We now ask which of 13 crystals that contain lanthanum has a band gap of 0.6 eV, within 0.1 eV, calculating the band gap for one candidate at a time with PBEsol in VASP 6.6.1.

Before starting, we list the mean nearest-neighbour distance of each candidate, which is known from earlier calculations.

| candidate | structure | mean nearest-neighbour distance (Å) |
|---|---|---|
| La2C2BrN4Cl | P-1 | 1.8527 |
| LaCoAuGe2 | I-4m2 | 2.6452 |
| La6AlInN2 | Fm-3m | 2.7319 |
| LaYAl2Se6 | R32 | 2.5883 |
| BaLa2Zr | P-6m2 | 3.3893 |
| KLaHfTiO6 | F-43m | 2.1271 |
| La2AlFeO6 | Fm-3m | 2.0424 |
| LaYSc2O6 | Cm | 2.0988 |
| Ba2LaTaO6 | Pmm2 | 2.1325 |
| La3ReO8 | Cmcm | 2.0759 |
| La2CuO4 | Cmce | 2.1370 |
| La4Zr2SiO12 | R-3 | 2.0321 |
| KLaO2 | R-3m | 2.5427 |

Earlier results for crystals that contain lanthanum show that those with a larger mean nearest-neighbour distance mostly have a smaller band gap, and this guides our choice among the candidates. We start with LaCoAuGe2, whose band gap comes out as 0.0 eV. Since the value is too low, the search turns to a smaller mean nearest-neighbour distance, choosing KLaO2 (2.5427 Å). It gives 3.7 eV. By a linear estimate from the last two results, the target should lie at a mean nearest-neighbour distance of about 2.6286 Å. The candidate left that comes nearest is LaYAl2Se6, with 2.5883 Å, and its result is 0.7 eV. This crystal thus meets the target of 0.6 eV within the tolerance, and the search is complete after three runs.